**A target minimum direct gap among crystals that contain nitrogen**

The search covers 12 crystals that contain nitrogen. The target is a minimum direct gap of 1.321 eV with a tolerance of 0.200 eV, and each candidate is calculated singly with HSEsol in VASP. The crystal structures were relaxed beforehand with PBEsol.

The mean atomic mass is already known for every candidate. The table below lists it.

\begin{tabular}{lr}
\hline
candidate & mean atomic mass (u) \\
\hline
ScInN2 (P4/mmm) & 47 \\
Y4Sc3AlN8 (P2/m) & 39 \\
ZrBN2Cl (I-4m2) & 33 \\
NaLiH4N2 (Fdd2) & 8 \\
RbTiCuN2 (P-4m2) & 45 \\
Sc3AlN4 (R-3m) & 27 \\
In5BN6 (P3m1) & 56 \\
Lu2InN3 (P-3m1) & 84 \\
ScAl2GaN4 (Pm) & 28 \\
GaInN2 (R3m) & 53 \\
LaYN2 (P4/mmm) & 64 \\
Ga3As2N (I-4m2) & 62 \\
\hline
\end{tabular}

In crystals that contain nitrogen, the minimum direct gap and the mean atomic mass have mostly varied in opposite directions in earlier results. The search relies on this tendency when choosing candidates.

1. The calculation begins with In5BN6 and yields 0.767 eV.
2. This result is too low. A crystal with a lower mean atomic mass is taken next. This is ScInN2, with a mean atomic mass of 47 u, and it gives 2.030 eV.
3. Drawing a straight line through the two latest results gives a mean atomic mass of roughly 52 u. Among those left, GaInN2 lies nearest, at 53 u. It yields 1.234 eV.

With this result the sought crystal is found. The search is complete.